We searched among 10 crystals that contain magnesium for one with a band gap of 4.813 eV, within 0.100 eV, calculating the band gap of one candidate at a time with LDA+U in SIESTA.

Each candidate's volume per atom had been calculated earlier. The values were as follows.

| candidate | volume per atom (Å³) |
|---|---|
| MgO (rock salt) | 9.167 |
| MgTiO3 (R3c) | 10.050 |
| CaMgC2O6 (R-3) | 10.189 |
| MgCo2O3 (P3m1) | 11.559 |
| MgVF5 (C2/c) | 11.951 |
| MgF2 (rutile) | 10.645 |
| Mg2TiSnO6 (R3) | 10.696 |
| MgTiO3 (R-3) | 10.162 |
| MgNbVO6 (Cm) | 11.296 |
| MgVSbO6 (Cm) | 11.450 |

For crystals that contain magnesium, earlier results indicated that a larger volume per atom mostly went with a smaller band gap. We used this to choose among the candidates. We began with MgTiO3 (R3c) and obtained 3.529 eV. The last value fell short of the target, so MgO, with its smaller volume per atom of 9.167 Å³, was calculated next, giving 4.820 eV. This crystal met the target within the tolerance, and the search ended after two runs.